We look for the biaxial strain in the (0001) plane that brings the band gap of HfS2 (CdI2 type) to 1.05 eV, within 0.01 eV, using rSCAN calculations in Quantum ESPRESSO. All calculations start from crystal structures that PBE+D3(BJ) has already relaxed. Each candidate setting must come from this list: 0, +0.8, +1.6 and +2.4 %.

The search opens at 0 % with a result of 0.93 eV. The search starts at an extreme setting, and the value there is too low. That leaves only one direction to go. Setting +1.6 % comes next and yields 1.01 eV. A linear estimate places the target around +2.40 %. We take the nearest setting, +2.4 %, and obtain 1.05 eV. This result lies close enough to the target of 1.05 eV, and the search ends after three runs.